## Minimum direct gap of Sr2HfTiO6 (Amm2) as a function of strain along [010] under uniaxial stress

The aim is to set the strain along [010] under uniaxial stress so that Sr2HfTiO6 (Amm2) reaches a minimum direct gap of 3.18 eV, to within 0.01 eV. Calculations with PBE in Quantum ESPRESSO are used for this. Only a fixed set of settings is allowed: -3, -2, -1 and 0 %.

The first run is at -3 %. It gives 3.01 eV. Starting at an extreme setting gave a value that was too low. Only one direction is now open. The next run uses -1 % and returns 3.13 eV. A linear estimate from the last two points puts the target near -0.2 %. We run at 0 %, the closest setting on offer, and get 3.18 eV. That lies within the tolerance. The search is complete after three runs.